For Si7Ge (Amm2), the pressure is varied until the change in volume per atom comes to −3.277 % within 0.200 %. Runs use UPET with PET-OMAD-S. Runs are possible only at 1.5, 3, 4.5 and 6 GPa.

A first run at 6 GPa yields −5.964 %. The value from the first run, made at an end of the range, is too low. The settings left all lie on one side. The next run uses 4.5 GPa and yields −4.640 %. A straight line through the last two runs reaches the target at about 3.0 GPa. The nearest available setting, 3 GPa, gives −3.218 %. This meets the target −3.277 % within the tolerance. The search ends here, after three runs.